At what thickness of a film with (110) faces does the mean nearest-neighbour distance of Sc2AlN3 (I4/mmm) reach 2.054 Å, within 0.002 Å? This is determined by calculations with PBE in the unnamed code. The runs are restricted to the settings 4.4, 6.6, 8.8 and 11 Å. Intermediate values cannot be computed.

The initial run at 8.8 Å gives a value of 2.077 Å. As the value is above the target and one run cannot show the direction, the next run is at 11 Å. The result is 2.083 Å. Since the last step went in the wrong direction, 4.4 Å is tried next. The result is 2.053 Å. Since this is within the tolerance, the search is closed, having taken three runs in total.